Among 9 point defects in crystals that contain bismuth, I wanted one with a defect formation energy of 3.6 eV, to within 0.1 eV. The defect formation energy was calculated with MACE-MPA-0 in MACE for one candidate at a time.

I collected the outward shift of the neighbours of the candidates from earlier calculations in this table:

\begin{tabular}{lrrr}
\hline
candidate & crystal structure & defect & mean outward shift of neighbours (Å) \\
\hline
BiSb3Te6 & – & Sb-on-Te antisite (site 2 of 6), sheet, cell of 20 atoms & -0.06 \\
YbMg2Bi2 & P-3m1 & Bi vacancy, −1.2\% biaxial strain in the (0001) plane, cell of 29 atoms & -0.14 \\
SnBiSbTe4 & – & Sb vacancy, sheet, cell of 27 atoms & 0.01 \\
YGa2BiO6 & R3 & Ga vacancy (site 1 of 2), cell of 29 atoms & 0.27 \\
Sr6BiSbN2 & Fm-3m & Sr vacancy, cell of 29 atoms & 0.24 \\
CaCdBi4O12 & Pm & O vacancy (site 6 of 8), cell of 35 atoms & 0.11 \\
Al2BiAs & P3m1 & As-on-Al antisite (next to 1 As and 3 Bi), cell of 36 atoms & 0.07 \\
InNi2AuBi & P3m1 & Ni vacancy (next to 3 Au, 2 Bi, 3 In and 3 Ni), cell of 29 atoms & -0.03 \\
Bi2SeO2 & I4/mmm & Bi vacancy, cell of 24 atoms & 0.20 \\
\hline
\end{tabular}

I chose the next candidate using a trend from earlier results for point defects in crystals that contain bismuth: where the outward shift of the neighbours is larger, the defect formation energy is mostly higher as well. The search starts at the Sb-on-Te antisite in BiSb3Te6, whose defect formation energy is 0.6 eV. Too low. I moved to the Bi vacancy in Bi2SeO2, whose outward shift of the neighbours is larger at 0.20 Å, and got 3.6 eV. This is the crystal I was looking for, so the search ends here.